The question is which of 13 crystals of space group P-6m2 that contain antimony has a formation energy of −0.404 eV/atom, within 0.040 eV/atom. The formation energy is calculated with PBE in SIESTA, one candidate at a time.

Earlier calculations give the volume per atom for each candidate, as shown below.

```
candidate  volume per atom (Å³)
SrPtSb                   27.463
Pd2BiSb                  22.566
Ni2BiSb                  18.934
La2Be3Sb4                29.652
Zr6BiSb                  22.887
V6BiSb                   16.304
Sc6BiSb                  23.303
K2Be2SbAs                25.490
LaPtSb                   26.092
AlGaSbN                  21.760
BaPtSb                   30.423
Ni2SbAs                  16.314
Ag2BiSb                  25.390
```

The choice was guided by earlier results for crystals of space group P-6m2 that contain antimony, in which a larger volume per atom usually accompanied a lower formation energy.

The search begins with V6BiSb, which gives 0.083 eV/atom. As the value is above the target, AlGaSbN is chosen next for its larger volume per atom of 21.760 Å³, and it gives 0.681 eV/atom. Against the general tendency, AlGaSbN lies further from the target, indicating that other factors besides the volume per atom play a part. Since the value exceeds the target, the next candidate is BaPtSb, whose volume per atom is larger at 30.423 Å³. Its result is −0.954 eV/atom. From the last two results, a linear estimate points to a volume per atom of about 27.509 Å³. Among the crystals not yet calculated, SrPtSb lies nearest, at 27.463 Å³, and gives −0.947 eV/atom. As the value is below the target, Pd2BiSb is chosen next for its smaller volume per atom of 22.566 Å³, and it gives −0.327 eV/atom. Drawing a straight line through the last two points suggests a volume per atom of roughly 23.174 Å³, and Sc6BiSb, at 23.303 Å³, is the closest candidate left. Its value is −0.416 eV/atom. Its result meets the target of −0.404 eV/atom within the tolerance, which identifies it as the crystal sought.